# Search among crystals that contain lead for a crystal with a prescribed band gap

Among 14 crystals that contain lead, we searched for one with a band gap of 0.8 eV, within 0.1 eV, calculating one candidate at a time with VASP 6.6.1 at the PW91 level. The geometries were taken from earlier relaxations performed with PBEsol.

For every candidate, the mean atomic mass was available beforehand and is given below.

```
candidate       structure  mean atomic mass (u)
SiGePbC              P3m1                    80
Ti3SnPb2O9         P4/mmm                    55
Cs2Pb2BrCl5          Cmmm                    94
Sr2ZrPbO6            Amm2                    57
MnGa3Co3Pb             R3                    81
Pb8Te4SeS3           R-3m                   146
Si3Ge2Sn2Pb          Fmm2                    84
Si9Ge2PbC12          P3m1                    31
Si9GePb2C12          P3m1                    37
SiGe2Sn2Pb3          Fmm2                   129
PbHF         half-Heusler                    76
NbAlPb2O6          P4/mmm                    63
Hf6Ge7Pb2C           P3m1                   125
CaPb2BiAs            P3m1                   148
```

Earlier results for crystals that contain lead show that those with a higher mean atomic mass mostly have a smaller band gap. This guides the choice among the candidates.

1. The first candidate is Si3Ge2Sn2Pb, with a calculated band gap of 0.0 eV.
2. Being too low, this led us to a candidate with a lower mean atomic mass, namely Si9GePb2C12 (37 u), for which the calculation gives 1.9 eV.
3. On a linear estimate, the target should be met at a mean atomic mass near 64 u. NbAlPb2O6, with a mean atomic mass of 63 u, is the nearest of the remaining crystals and gives 0.8 eV.

With this result, the search has found the crystal it was looking for, after three runs.